# Crystals of space group Pm that contain nitrogen screened for a target band gap

Which of 14 crystals of space group Pm that contain nitrogen has a band gap of 2.0 eV, within 0.1 eV? To answer this, the band gap was calculated for one candidate at a time with PBEsol in the unnamed plane-wave code. The mean nearest-neighbour distance of each candidate, known from earlier calculations, is listed in the following table.

```
candidate,mean nearest-neighbour distance (Å)
Hf3Nb2Cr3N8,2.114
Al4Ga2In2As5N3,2.131
AlGa5As3N3,2.113
YScAlGaN4,1.971
TiNb2CN2,2.080
Ta3Nb5N8,2.185
Cu2SeC2SN2,1.488
Y2ScGaN4,2.066
AlGa2N3,1.914
AlGaBN3,1.719
ZrHfSi4N8,1.778
Hf2GeN4,1.944
VPbN2F2,1.965
YAl2GaN4,1.931
```

The choice of candidates was guided by earlier results for crystals of space group Pm that contain nitrogen, in which those with a larger mean nearest-neighbour distance mostly show a smaller band gap. The first candidate is VPbN2F2, with a calculated band gap of 0.0 eV. Since the value is below the target, the next choice is AlGaBN3, whose mean nearest-neighbour distance is smaller at 1.719 Å. The result is 2.6 eV. Joining the last two results by a straight line gives an estimated mean nearest-neighbour distance of about 1.776 Å, and ZrHfSi4N8, with 1.778 Å, is the closest candidate left. Its result is 2.2 eV. As the value is above the target, YAl2GaN4 is chosen next for its larger mean nearest-neighbour distance of 1.931 Å, and it gives 2.1 eV. The search thus ends with this crystal, which meets the target within the tolerance.